Finding the pressure that gives KInP2S7 (C2) a desired lattice parameter c

At which pressure does the lattice parameter c of KInP2S7 (C2) come to 6.4981 Å, within 0.0300 Å? We settle this by calculations with PET-OMat-S in UPET. Calculations are available only at the following settings: 0, 0.5, 1 and 2 GPa.

At 0 GPa, the first run gives 6.5627 Å. With the result too high, we can rely on a simple physical fact: pressure usually shortens the lattice parameters. The setting that this suggests next is 1 GPa, and it gives 6.3237 Å. A linear estimate from the last two points puts the target near 0.27 GPa, so we run at 0.5 GPa, the closest setting, and obtain 6.4114 Å. Neither 0 GPa nor 0.5 GPa gives a result within the tolerance, although the target of 6.4981 Å lies between their results. Since they are neighbouring settings, there is nothing left to try. We report 0 GPa as the closest, with 6.5627 Å, and note that a straight line between the two results reaches the target near 0.21 GPa.

It is useful to see these runs side by side, so the table below repeats each of them in the order in which it was made.

```
pressure (GPa),c (Å)
0,6.5627
1,6.3237
0.5,6.4114
```